## Screening crystals of three elements for a given band gap

We have 11 crystals of three elements and want one with a band gap of 1.6 eV, give or take 0.2 eV. The band gap is calculated with RPBE, using Elk, for one crystal at a time. Before these calculations, the structures had been relaxed with LDA, which is not the method used for the values here.

The table below lists the mean atomic mass of each candidate, which is already known.

| candidate | structure | mean atomic mass (u) |
|---|---|---|
| LiAuPd2 | Heusler | 104 |
| BaCa2As2 | P-3m1 | 73 |
| GaSbN2 | P-4m2 | 55 |
| PbClF | half-Heusler | 87 |
| InAuPd2 | Heusler | 131 |
| SrMgO2 | R-3m | 36 |
| CaClF | half-Heusler | 32 |
| Nb3V3Sn2 | R32 | 84 |
| In4Sb3P | P-43m | 107 |
| BaCa2Bi2 | P-3m1 | 127 |
| Al2GaP3 | P3m1 | 36 |

We can use what is known about crystals of three elements. In earlier results, those with a higher mean atomic mass mostly had a smaller band gap, and we choose the next candidate accordingly.

1. We start with SrMgO2. Its band gap is 3.7 eV.
2. To bring the result down, we pick a crystal with a higher mean atomic mass, namely BaCa2As2 at 73 u. The calculation gives 1.5 eV.

This crystal meets the target of 1.6 eV within the tolerance, so it is the one we were looking for. The search took two runs.